**Finding the share of Se replaced by S that gives MgZnCd4Se6 (Pm) the wanted lattice parameter b**

Problem: at which share of Se replaced by S does the lattice parameter b of MgZnCd4Se6 (Pm) reach 4.020 Å, to within 0.009 Å? We answer this with LDA calculations in VASP. Keep in mind that calculations are available only at 0, 16.7, 50, 83.3 and 100 %, so the answer has to be one of these settings.

A first run at 0 % gives 4.184 Å. Result of the first run, at an extreme setting: too high. Settings on one side are therefore excluded, and 16.7 % is run next. It gives 4.155 Å. Drawing a straight line through the last two results, we expect the target at about 94 %. The nearest setting we can use is 100 %, and it gives 3.997 Å. From the last two runs, a linear estimate gives roughly 88 %. The closest available choice is 83.3 %, where we find 4.025 Å. That is close enough to the target of 4.020 Å, and the search ends after four runs.